# Which biaxial strain in the (0001) plane gives the target density for In2SeS (R3m)

The target was a density of 5.05 g/cm³ for In2SeS (R3m), with a tolerance of 0.01 g/cm³, and the setting to find was the biaxial strain in the (0001) plane. All runs used PBE+D3(BJ) in VASP 6.6.1. Runs were possible at 0, +0.75, +1.5 and +2.25 % and at no other settings.

My first run was at 0 %. It gave 5.09 g/cm³. With the result too high, I used the fact that stretching a crystal usually lowers its density to pick the side of the next step. +1.5 % gave 5.01 g/cm³. From a linear estimate based on the last two runs, the target lay at about +0.75 %. I used +0.75 %, the nearest setting available, and got 5.05 g/cm³. That matched the target of 5.05 g/cm³ within the tolerance, so I stopped.

Here are all the runs described above, in the order I ran them:

```
strain (%)  density (g/cm³)
0                      5.09
1.5                    5.01
0.75                   5.05
```